Which of 14 crystals of space group Pmmn has a formation energy of -0.60 eV/atom, within 0.04 eV/atom? We calculate the formation energy with PBE in VASP, one candidate at a time.

Earlier calculations give the volume per atom of each candidate, as the following table lists.

| candidate | volume per atom (Å³) |
|---|---|
| Co6W2P3 | 11.5 |
| Pt4SiGe | 15.7 |
| Rb2KCoPb4 | 40.1 |
| Nd3Fe6Bi2Sb3 | 21.2 |
| HfTaN2 | 11.2 |
| DyV8As5 | 15.6 |
| Ta3Ga6Co2 | 14.9 |
| InSb | 28.6 |
| TbCo8As2P3 | 12.7 |
| V3Mn2Ga6 | 14.4 |
| MgZn | 18.5 |
| TaNbP2 | 16.2 |
| Nb3CN2 | 11.0 |
| HfTiC2 | 11.4 |

Among crystals of space group Pmmn, a larger volume per atom mostly goes with a higher formation energy, as earlier results show. The search uses this relation to choose its candidates.

1. A first calculation, for Nb3CN2, returns -0.89 eV/atom.
2. We are below the target and move to TaNbP2, whose volume per atom of 16.2 Å³ is larger. This gives -0.59 eV/atom.

Here the result agrees with the target of -0.60 eV/atom, which identifies this crystal as the one sought.